# The volume per atom of NaLiS2 (P6_3/mmc) as a function of biaxial strain in the (0001) plane

The target is a volume per atom of 19.56 Å³ for NaLiS2 (P6_3/mmc), within 0.03 Å³. We calculate with r2SCAN in VASP 6.6.1 to locate the biaxial strain in the (0001) plane that gives it. Runs are available at 0, +0.75, +1.5 and +2.25 % and at no other setting.

At 0 %, the first calculation yields 19.35 Å³. With the value too low, the study turns to the side that the physics favours, because stretching a crystal usually gives it more volume. It runs +1.5 % and obtains 19.81 Å³. From the last two runs, a linear estimate puts the target at about +0.68 %. The run at +0.75 %, the nearest available setting, returns 19.58 Å³. The result lies within the tolerance, which ends the search after three runs.